## A hunt through crystals that contain platinum for a given shear modulus

Which of 12 crystals that contain platinum has a shear modulus of 74.9 GPa, within 2.0 GPa? We calculate the shear modulus of one candidate at a time with SevenNet-0 in SevenNet.

Each candidate's formation energy comes from earlier calculations and appears in the table below.

| candidate | structure | formation energy (eV/atom) |
|---|---|---|
| ScAu7Pt | Imm2 | −0.33 |
| NiPt3Si4 | P2_1/m | −0.63 |
| MnNi2Pt | P2/m | −0.13 |
| MgPt4Sn | F-43m | −0.44 |
| TaAg2Pt2 | Cm | −0.24 |
| Ni4Pt2Si5Ge | Pm | −0.46 |
| Fe2CoNiPt3Rh | Pm | −0.10 |
| MgAuPt4 | P-6 | −0.32 |
| Fe2PdPt | Cmmm | −0.17 |
| NiPtRhRu | Pmmm | 0.04 |
| Ti2Pt2SiGe | Pmn2_1 | −0.93 |
| Ti4NiPt3Ge4 | P-43m | −0.84 |

Among crystals that contain platinum, a higher formation energy mostly goes with a higher shear modulus, according to earlier results. The search uses this to pick its next candidate.

1. First up is Ni4Pt2Si5Ge, yielding 20.9 GPa.
2. To raise the value, we try Fe2CoNiPt3Rh, with a formation energy of −0.10 eV/atom, which is higher. It returns 57.5 GPa.
3. That is too low, so we pick a crystal with a higher formation energy: NiPtRhRu, with 0.04 eV/atom. It gives 74.5 GPa.

This crystal fits the target, and the search finishes after three runs.